### Tuning the longitudinal speed of sound of C (diamond) by share of C replaced by Ge

At which share of C replaced by Ge does the longitudinal speed of sound of C (diamond) reach 4.94 km/s, within 0.30 km/s? I answer this question with calculations using PBEsol in GPAW 26.7.0. The available data are limited to the settings 0, 25, 62.5, 75 and 100 %.

I started the search at 0 %, where the value comes out as 18.04 km/s. I began at one end of the range of settings, and the result there was too high. All remaining candidates lie on the opposite side, so the second run uses 62.5 %. It gives 6.79 km/s. From the last two runs, a linear estimate puts the target at roughly 73 %. At 75 %, the nearest available setting, the result is 5.79 km/s. That step was in the right direction but too short. The next run, further on at 100 %, gives 5.02 km/s. With this result inside the tolerance, no further runs are needed. The search took four runs.